# Choosing the share of S replaced by Se for a set band gap in ZnS (zinc blende)

The question is which share of S replaced by Se brings the band gap of ZnS (zinc blende) to 2.268 eV within 0.050 eV. It is answered by runs with HSEsol in VASP 6.6.1. Before these calculations, all crystal structures had been relaxed with PBE. Results can be obtained at 0, 25, 50, 75 and 100 % only.

The first run is at 50 % and gives 2.478 eV. This is too high. One run does not show which way to go, so a second run follows at 0 %. It gives 3.093 eV.

By a straight line through the last two results, the target lies at about 67 %. The nearest setting available is 75 %. There the result is 2.295 eV. This is within the tolerance of the target. The search ends with three runs in total.